# Adjusting strain along [100] under uniaxial stress to reach a set volume per atom in AlInSbAs (Pm)

The aim was to find the strain along [100] under uniaxial stress at which the volume per atom of AlInSbAs (Pm) reached 29.40 Å³, within 0.02 Å³. Calculations with PBE+D3 in CP2K were used to answer this. Runs were possible only at the following settings: 0, +0.75, +1.5 and +2.25 %.

At 0 %, the first run gave 29.28 Å³.
At this point the result was too low. It is known that stretching a crystal usually gives it more volume. The search therefore moved to +1.5 %, which gave 29.50 Å³.
From the last two runs, a linear estimate placed the target near +0.82 %. The nearest available setting, +0.75 %, gave 29.39 Å³.
The run at +0.75 % gave 29.39 Å³, which met the target of 29.40 Å³. The search took three runs.